One candidate at a time, MACE-MPA-0 calculations in MACE give the volume per atom of 11 crystals of space group Pc, until one reaches 14.0 Å³ within 0.4 Å³. For all candidates, the mean atomic mass is known beforehand:

| candidate | mean atomic mass (u) |
|---|---|
| ZrSnO4 | 45.66 |
| YTaSiGe | 92.64 |
| AlIn3N4 | 53.43 |
| ZnCdSiGeO6 | 37.45 |
| TaNbP2 | 83.95 |
| Li2BeSiO4 | 14.37 |
| TaNbAsP | 94.94 |
| TiNbO4 | 34.13 |
| SnSiO4 | 35.13 |
| Cd2GeSnAsP3 | 73.00 |
| HfTiO4 | 48.39 |

Earlier results for crystals of space group Pc show that those with a higher mean atomic mass mostly have a larger volume per atom, which guides the choice. First, Li2BeSiO4 is calculated: 9.2 Å³. Since the value falls short of the target, ZnCdSiGeO6 follows, with a higher mean atomic mass (37.45 u) and a result of 9.7 Å³. The value is below the target. A candidate with a higher mean atomic mass, AlIn3N4 at 53.43 u, gives 14.5 Å³. A straight line through the last two results puts the target at a mean atomic mass of about 51.77 u. Of those left, HfTiO4 comes nearest (48.39 u) and gives 11.1 Å³. Of the values computed in four runs, the one for AlIn3N4 (14.5 Å³) came closest. By those results and the search rule, the wanted crystal should have a mean atomic mass between 48.39 u and 53.43 u. No untried candidate falls there, so the search ends without a result.